Using SevenNet-l3i5 in SevenNet 0.13.0, I searched for the biaxial strain in the (010) plane at which Pt4Si3Ge (Pmn2_1) has a volume per atom of 16.09 Å³, within 0.02 Å³. The available runs are at 0, +1.2, +2.4 and +3.6 %, and computing at any other setting was not possible.

First try: 0 %, which gives 15.84 Å³. Given that stretching a crystal usually gives it more volume and that the result is too low, +2.4 % is next. That run returned 16.08 Å³. That is within tolerance of the target, so the search stops here.